The question: at which pressure does the density of HfTi2SiO8 (Pmmm) reach 5.65 g/cm³, within 0.01 g/cm³? Calculations with SevenNet-0 in SevenNet answer it. Only the settings 0, 2.5, 5 and 7.5 GPa are open to us.

First run: at 0 GPa, the result is 5.59 g/cm³.

So far the value is too low. We know that pressure raises the density. The search therefore moves to 2.5 GPa. The result is 5.66 g/cm³.

This falls within the tolerance. No further runs are needed.

An interpolation between runs places exactly 5.65 g/cm³ at about 2.14 GPa.